Among 12 crystals of four elements, one with an elastic constant C13 of 21.7 GPa, within 4.0 GPa, is sought. The elastic constant C13 is calculated for one candidate after another with PET-MAD-S 1.6 in UPET 0.3.1.

The table below lists the volume per atom of the candidates as known from earlier calculations.

```
candidate           volume per atom (Å³)
Nb5MoB3C3 (P3m1)                  11.648
LiZnPSe4 (I-4)                    24.951
HfVSiN (R3m)                      13.177
La2CuPdSb4 (P-4m2)                25.297
NbRe3Te4S4 (R3m)                  22.146
Tl2CuAgTe4 (I-4)                  33.211
Al2In2BAs5 (R3m)                  23.163
Al2GaIn2As5 (R3m)                 25.057
Zr2TaNbN4 (P-6m2)                 11.256
Al5As2P2N (R3m)                   19.256
Ga6SbAs3N2 (P3m1)                 19.659
CdAg2SiS4 (I-42m)                 22.296
```

For crystals of four elements, a larger volume per atom has mostly been found together with a lower elastic constant C13. The next candidate is chosen on this basis.

The search starts with CdAg2SiS4, giving 51.4 GPa. The result exceeds the target, and a candidate with a larger volume per atom is therefore chosen, namely LiZnPSe4 (24.951 Å³). It yields 23.8 GPa. This crystal matches the target of 21.7 GPa, and the search is stopped.